Which of 10 crystals that contain palladium has a mean nearest-neighbour distance of 2.68 Å, within 0.01 Å? We calculate the mean nearest-neighbour distance for one candidate at a time. Each run uses PBE+D3(BJ) in the unnamed plane-wave code.

We already have the mean atomic mass of each candidate. The table shows these values.

```
candidate    structure  mean atomic mass (u)
PdPtSe4           P2/m                   103
PdBi2           I4/mmm                   175
Hf2AlPd3Cl2      I-4m2                    97
Ta2PdSe5          Cmcm                   108
Ti2AlPd3Cl2      I-4m2                    64
AlPd5I2         I4/mmm                   102
Ta2PdSe3S3          Cm                    89
Ta2PdP3F3           Cm                    69
Zr2AlPd3Cl2      I-4m2                    75
PdPtTe2Se2          P2                   119
```

For crystals that contain palladium, earlier results link two properties. A higher mean atomic mass mostly comes with a larger mean nearest-neighbour distance. We pick candidates with this in mind.

The first candidate is Ta2PdP3F3. Its mean nearest-neighbour distance comes out as 2.21 Å.

The last result is too low. We therefore try PdPtTe2Se2, whose mean atomic mass of 119 u is higher. This gives 2.59 Å.

We are below the target. Next is PdBi2, with a higher mean atomic mass of 175 u. Its result is 2.97 Å.

The search ends here without a match. Based on the results so far and the rule that guided the search, the wanted crystal should have a mean atomic mass between 119 u and 175 u. None of the untried candidates has a mean atomic mass in that range. The closest result was that of PdPtTe2Se2, with 2.59 Å. The search took three runs in total.